Which of 16 crystals that contain boron has a mean nearest-neighbour distance of 2.17 Å, within 0.03 Å? We calculate the mean nearest-neighbour distance with PET-OMAD-S in UPET, one candidate at a time. The following table gives the known mean atomic mass for each candidate.

| candidate | structure | mean atomic mass (u) |
|---|---|---|
| Sc6AlB2Sb | P4/mmm | 44.0 |
| GaBSbN | P3m1 | 54.1 |
| MgSc3B8 | P6/mmm | 20.5 |
| TiV2B6 | R-3m | 23.8 |
| Mg2InB6 | P6/mmm | 25.4 |
| InBSbP | R3m | 69.6 |
| BN | wurtzite | 12.4 |
| ScBN2 | Cm | 20.9 |
| Al3BAs4 | R3m | 48.9 |
| In2B2SbP3 | Cmm2 | 58.2 |
| AlB2AsP2 | I-4m2 | 30.9 |
| LuYIr6B4 | P6/mmm | 121.7 |
| B4As3N | P-43m | 35.3 |
| Zr2TaB6 | R-3m | 47.6 |
| InB3Sb4 | R3m | 79.3 |
| LuBO3 | R-3c | 46.8 |

Earlier results for crystals that contain boron show that those with a higher mean atomic mass mostly have a larger mean nearest-neighbour distance. We use this to guide the choice.

Our first run is for Zr2TaB6, which gives 2.02 Å. The value is too low, so we choose GaBSbN, which has a higher mean atomic mass of 54.1 u. The calculation gives 1.85 Å. The result for GaBSbN moved away from the target, against the rule of thumb. So the mean atomic mass is not all that counts. We continue the search. We need a higher result, which points to a higher mean atomic mass. InB3Sb4, with 79.3 u, gives 2.35 Å. Drawing a straight line through the last two points, we expect the target at a mean atomic mass of about 70.2 u. We pick InBSbP, whose mean atomic mass of 69.6 u is nearest, and get 2.18 Å. This lies within the tolerance of the target, so we have found our crystal.